We want the pressure at which N2O (Pnma) has a lattice parameter a of 5.637 Å, give or take 0.030 Å. I used PBEsol+D3(BJ) in Quantum ESPRESSO to find it. At the moment the only settings I can compute are 0, 1, 2 and 4 GPa.

At 4 GPa, the first result is 5.490 Å. The current value is too low. The relevant fact here is that pressure usually shortens the lattice parameters. Following it, the next setting is 2 GPa. That run gives 5.656 Å. That is within the tolerance, so the search stops here. An interpolation between the runs places exactly 5.637 Å near 2.23 GPa.